# Searching among crystals with the wurtzite structure for a target band gap

Using GPAW 26.7.0 with MS2, we calculate the band gap of one candidate at a time until one of the 14 crystals with the wurtzite structure comes within 0.20 eV of 2.48 eV. The crystal structures were relaxed beforehand with a different method, PBEsol.

To guide the search we use the mean atomic mass, already known for each candidate and listed below.

| candidate | mean atomic mass (u) |
|---|---|
| AlN | 20.5 |
| BN | 12.4 |
| CuO | 39.8 |
| ZnO | 40.7 |
| SiC | 20.0 |
| CdTe | 120.0 |
| CdO | 64.2 |
| MgO | 20.2 |
| AlAs | 51.0 |
| CuSe | 71.3 |
| AlP | 29.0 |
| NiSe | 68.8 |
| CdSe | 95.7 |
| SiGe | 50.4 |

For crystals with the wurtzite structure, earlier results give a useful rule: the mean atomic mass and the band gap mostly move in opposite directions, so a higher mean atomic mass points to a smaller band gap. We let this guide the search. For CuO, our first candidate, the calculation gives 0.00 eV. Since we are below the target, we move to a lower mean atomic mass. The candidate is BN (12.4 u), and it gives 5.70 eV. A straight line through the last two results puts the target at a mean atomic mass of about 27.9 u. Of the candidates left, AlP comes nearest, with 29.0 u, and it gives 2.39 eV. This crystal is the one we were looking for, since its result lies within the tolerance of the target.